**Mean nearest-neighbour distance of FeCoB2 (P2_1/m) as a function of biaxial strain in the (001) plane**

The aim was to find the biaxial strain in the (001) plane for which the mean nearest-neighbour distance of FeCoB2 (P2_1/m) equals 1.9635 Å within 0.0010 Å. All runs used PBE in VASP. Calculations are available only at the following settings: -1.6, -0.8, 0, +0.8 and +1.6 %.

The first setting, 0 %, gives a value of 1.9587 Å.

It is known that stretching a crystal usually moves its atoms apart. As the value so far was too low, the search moved to +1.6 %, where the result was 1.9680 Å.

The straight line through the last two points meets the target at roughly +0.83 %. We therefore ran +0.8 %, the nearest available setting, and obtained 1.9631 Å.

The tolerance is thus satisfied, and the search terminates after three runs.